Search over biaxial strain in the (001) plane for a target net spin moment per atom of MnCoTe2 (Pmma)

Target: net spin moment per atom of MnCoTe2 (Pmma) equal to 0.559 μB (tolerance 0.004 μB). Varied: biaxial strain in the (001) plane. Method: PBEsol, GPAW 26.7.0. Calculations are available only at -3, -2, -1 and 0 %.

The search starts at −3 %, which gives 0.507 μB.

−2 % is run second. The first run used an extreme setting and gave too low a value, which leaves only settings on one side. The value for −2 % is 0.531 μB.

Fitting a straight line to the last two results puts the target near −0.8 %. The run at −1 %, the closest available setting, gives 0.559 μB.

That lies within the tolerance, so no further runs are made.